## Strain along [110] under uniaxial stress and the density of AlNi (CsCl type)

Using PET-MAD-S 1.6 in UPET, I searched for the strain along [110] under uniaxial stress at which AlNi (CsCl type) has a density of 6.035 g/cm³, within 0.005 g/cm³. Only the settings -2, -1, 0, +1 and +2 % are open to calculation here.

I started at 0 %, which gives 6.063 g/cm³. The current value is too high. From physics, stretching a crystal usually lowers its density. The next setting is therefore +1 %, and there the value is 6.037 g/cm³. I accepted this value, since it lies within the tolerance, and made no further runs.